### Lattice parameter c of Sc4AlIn3N8 (Cm) as a function of share of In replaced by Ga

We want the share of In replaced by Ga that brings the lattice parameter c of Sc4AlIn3N8 (Cm) to 5.391 Å. A deviation of up to 0.010 Å is accepted. The runs use PET-MAD-S 1.6+D3(BJ), in UPET 0.3.1. Runs are only possible at 0, 33.3, 66.7 and 100 %.

We start at 100 %. The result is 5.305 Å.

The first setting was the outermost one available. Its value was too low. So the remaining choices all lie on one side. We try 66.7 % next and obtain 5.393 Å.

This is within the tolerance, so the search ends.

An interpolation between the runs puts the exact value of 5.391 Å at roughly 67.5 %.